# Which of the films with (110) faces that contain oxygen has the wanted minimum direct gap

Which of 12 films with (110) faces that contain oxygen has a minimum direct gap of 1.9 eV, within 0.1 eV? We calculate the minimum direct gap one candidate at a time with PBE in VASP. Earlier calculations provide the following values of mean nearest-neighbour distance for the candidates.

```
candidate       crystal structure                     film  mean nearest-neighbour distance (Å)
Zr2Sn3O10(110)                  –   7 Å, Zr at the surface                               2.0107
Zn2CdO3(110)                    –  10 Å, Cd at the surface                               2.0131
Zn3SO2(110)                Cmc2_1                   10.4 Å                               2.0274
Y2Si2O7(110)                 C2/m                    5.4 Å                               1.7456
Si2N2O(110)                Cmc2_1                    9.4 Å                               1.6611
SiO2(110)                   I-42d                   10.7 Å                               1.6016
Mg2ZnCdO4(110)               P4mm                    6.6 Å                               2.1015
Li2O(110)            antifluorite                   13.1 Å                               1.9709
TaBiO4(110)              I4_1/amd                    5.3 Å                               1.9266
TiSnO4(110)                I4_1md                    4.7 Å                               1.8940
Ta2O5(110)                   Cmmm                   11.1 Å                               1.9140
HfTiO4(110)              I4_1/amd                    7.2 Å                               1.8791
```

Earlier results for films with (110) faces that contain oxygen show that a larger mean nearest-neighbour distance mostly goes with a smaller minimum direct gap. This guides the choice.

1. First candidate: TiSnO4(110), with 2.5 eV.
2. Too high. Next is Li2O(110), whose mean nearest-neighbour distance is larger, at 1.9709 Å. The result is 3.4 eV.
3. The result for Li2O(110) moved away from the target, against the rule of thumb. So the mean nearest-neighbour distance is not all that counts. We continue. Since the result is too high, the next candidate has a larger mean nearest-neighbour distance: Zn3SO2(110), at 2.0274 Å, giving 1.7 eV.
4. From the last two results, a straight line gives about 2.0208 Å for the mean nearest-neighbour distance. We take Zn2CdO3(110) (2.0131 Å) and get 0.4 eV.
5. Zn2CdO3(110) goes the wrong way, against the rule of thumb. The mean nearest-neighbour distance alone does not decide the result. Since the result is too low, the next candidate has a smaller mean nearest-neighbour distance: Zr2Sn3O10(110), at 2.0107 Å, giving 1.9 eV.

That matches 1.9 eV. The search ends after five runs.